**Finding a crystal with a given bulk modulus among crystals that contain oxygen**

We search 16 crystals that contain oxygen for one with a bulk modulus of 113 GPa, within 4 GPa. One candidate at a time is calculated with SevenNet-l3i5 in SevenNet.

Each candidate's formation energy is known from earlier calculations. The values are:

```
candidate   structure  formation energy (eV/atom)
Li2AlGaO4        C2/m                       -2.34
Na4IrRuO6          C2                       -1.26
Li8GeO6           R-3                       -1.86
Y3GaCu4O8        C2/m                       -2.06
Sr3HfNb2O9      P-3m1                       -2.93
KLaHf2O6       P4/mmm                       -3.30
Zr2SO3         Pmn2_1                       -2.65
Al2CuAgO4       P-6m2                       -2.02
TaNbAg2O6          R3                       -1.87
Sr2NbAlO6       Fm-3m                       -2.95
ScTaO4            P-1                       -3.17
Ba2NbBiO6      P4/mmm                       -2.30
LaScAu2O4        C2/m                       -2.17
LuScAl2O6       P-3m1                       -3.29
La2TiRuO6      P4/mmm                       -2.61
CdCu2SiO4       P-3m1                       -0.84
```

To decide which candidate to try, we use what is known about crystals that contain oxygen. Earlier results show that those with a higher formation energy mostly have a lower bulk modulus.

The first calculation is for Li2AlGaO4 and gives 135 GPa. The value exceeds the target, so a crystal with a higher formation energy comes next. For Li8GeO6, with -1.86 eV/atom, the result is 95 GPa. Linear estimate from the last two results: formation energy about -2.08 eV/atom. The nearest remaining candidate, Y3GaCu4O8 at -2.06 eV/atom, gives 114 GPa. No further crystals need to be checked, because this result is within the tolerance. This crystal is the one that was looked for.